At what number of layers does the band gap of MoS2 (P6_3/mmc) reach 1.429 eV, to within 0.040 eV? In this example we answer that question with r2SCAN calculations in VASP. These calculations start from crystal structures that had been relaxed with another method, namely rev-vdW-DF2. Runs are possible at 1, 2, 3 and 4 layers, and at no other settings in between or beyond these.

Our first calculation is at 3 layers. The result is 1.234 eV. The value is too low, but with only one run we do not yet know which direction to take. A second run at 1 layer gives 1.861 eV. With the target bracketed by 1 layer and 3 layers, the next setting is 2 layers, which gives 1.422 eV. This lies within the tolerance, so the search is finished after three runs.